Going through crystals of space group I-4m2 that contain gallium to match a formation energy

Which of 13 crystals of space group I-4m2 that contain gallium has a formation energy of -0.1487 eV/atom, within 0.0200 eV/atom? To find out, we run PBE calculations in GPAW, one candidate per run.

So we start from what earlier calculations give for the mean nearest-neighbour distance of each candidate:

| candidate | mean nearest-neighbour distance (Å) |
|---|---|
| AlGa2As3 | 2.490 |
| Al2GaSb2As | 2.602 |
| GaGeBiSe4 | 2.742 |
| GaInSbAs | 2.619 |
| Ga2InSn3 | 2.924 |
| GaPb | 2.973 |
| AlGa2AsP2 | 2.415 |
| RbGa3 | 2.851 |
| GaGeSbS4 | 2.507 |
| CsGa3 | 2.885 |
| Al2GaSb3 | 2.692 |
| Al2GaAsP2 | 2.410 |
| AlGa2As2P | 2.448 |

Earlier results for crystals of space group I-4m2 that contain gallium show that those with a larger mean nearest-neighbour distance mostly have a higher formation energy, so we use that to choose.

We start with GaGeSbS4, whose formation energy comes out as -0.2235 eV/atom. Below the target. Next is Al2GaSb2As, whose mean nearest-neighbour distance is larger at 2.602 Å, giving -0.2484 eV/atom. So Al2GaSb2As is a step the wrong way, which tells us there's more to this than the mean nearest-neighbour distance. As the value is below the target, Al2GaSb3 is chosen next for its larger mean nearest-neighbour distance of 2.692 Å. It yields -0.1731 eV/atom. From a straight line through the last two results, we'd want a mean nearest-neighbour distance around 2.721 Å. That points to GaGeBiSe4 (2.742 Å), with a result of -0.2038 eV/atom. That didn't go as expected. With GaGeBiSe4 we landed further from the target, so clearly the mean nearest-neighbour distance isn't all that matters. Since the value is too low, I choose a crystal with a larger mean nearest-neighbour distance, namely RbGa3 at 2.851 Å. Its result is -0.1572 eV/atom. Here we have it: this crystal is the one we wanted.